This search concerned the pressure needed for Na3SbS3 (R3c) to reach a mean nearest-neighbour distance of 2.5792 Å, within 0.0020 Å. The mean nearest-neighbour distance was calculated with PBEsol, using VASP. Runs were possible at 0, 2, 4 and 6 GPa and at no intermediate or further settings.

A first run was made at 4 GPa and gave 2.5902 Å. The value so far was too high. Since pressure usually brings the atoms closer together, the next run used 6 GPa, which gave 2.5804 Å. Since this fell within the tolerance, the search stopped after two runs.